At which biaxial strain in the (100) plane does the volume per atom of Zn4Cd4Te7S (Cm) come to 29.494 Å³, within 0.060 Å³? Stillinger-Weber calculations in LAMMPS 22 Jul 2025 were used to find out. Runs were restricted to -2, -1, 0, +1 and +2 %.

At 0 %, the initial run yielded 29.765 Å³. It was known that stretching a crystal usually gives it more volume. As the current value was too high, the search moved to -2 %, which gave 29.161 Å³. By linear estimate from the two latest runs, the target lay near -0.9 %. The next run used -1 % and gave 29.462 Å³. This satisfied the target value, 29.494 Å³, within the tolerance. The search was stopped after three runs.